# Finding a crystal with a wanted density among crystals that contain sulfur

Which of the 11 crystals that contain sulfur reaches a density of 2.6 g/cm³, within 0.1 g/cm³? We answer this by calculating candidates one at a time with CHGNet 0.3.0 in the chgnet package. The mean atomic mass is already known for each candidate and is listed in the table below.

| candidate | structure | mean atomic mass (u) |
|---|---|---|
| Cr2S3 | R-3 | 40.0 |
| Mo2SbS2 | P2_1/m | 75.6 |
| MgS | rock salt | 28.2 |
| MgCd3S4 | Cmmm | 61.2 |
| Mn2SeSO8 | Amm2 | 29.1 |
| MgSO | R3m | 24.1 |
| SnS | rock salt | 75.4 |
| Cd3Se2S | P-3m1 | 87.9 |
| Hf2SeSF4 | P4/mmm | 68.0 |
| Cu2HgSnS4 | I-4 | 71.8 |
| Cu2GeS3 | Cc | 49.3 |

For crystals that contain sulfur, previous results suggest that the mean atomic mass and the density tend to rise together: a higher mean atomic mass mostly means a higher density. The search makes use of this.

The first candidate is Cr2S3, and its density comes out as 3.8 g/cm³.

That is too high, so the next candidate should have a lower mean atomic mass. We chose MgS, whose mean atomic mass is 28.2 u, and it gives 2.6 g/cm³.

This is within the tolerance, so this crystal is the one sought.